## Finding the biaxial strain in the (001) plane that gives HfO2 (rutile) the wanted in-plane stress

I want to find the biaxial strain in the (001) plane at which the in-plane stress of HfO2 (rutile) reaches -11.871 GPa, within 1.000 GPa, using PBE calculations in VASP 6.6.1. The settings open to me are -3, -1.5, +1.5 and +3 %, and nothing else.

The first run, at -1.5 %, gives -5.675 GPa.

So far the result is too high. I know that more stretching needs more tensile stress, so the next setting to try was -3 %. It gave -11.737 GPa.

Close enough to -11.871 GPa. Search done.